We look for an effective hole mass of 0.835 mₑ, within 0.070 mₑ, among 10 crystals of space group I-4. Each candidate gets its own PBE calculation in SIESTA. Structure relaxation was done separately, with PBEsol.

The table lists the band gap of each candidate from earlier calculations.

| candidate | band gap (eV) |
|---|---|
| YNbSi2O8 | 2.70 |
| InCdSbS4 | 0.89 |
| MgZn4O5 | 1.38 |
| YGaIn2N4 | 1.15 |
| Mg2SiSnN4 | 2.30 |
| ScCdSbS4 | 0.95 |
| Si9Ge | 0.57 |
| ZnCdC4S4N4 | 3.75 |
| GaCdSbS4 | 0.83 |
| AlCdSbS4 | 0.89 |

Earlier work on crystals of space group I-4 links band gap to effective hole mass. A larger band gap mostly comes with a larger effective hole mass. The choice of candidates follows this.

1. For the first candidate, ZnCdC4S4N4, the effective hole mass is 4.445 mₑ.
2. Since the result is too high, the next choice is GaCdSbS4, with a smaller band gap of 0.83 eV. The calculation gives 0.805 mₑ.

Its result meets the target of 0.835 mₑ. This crystal is the answer.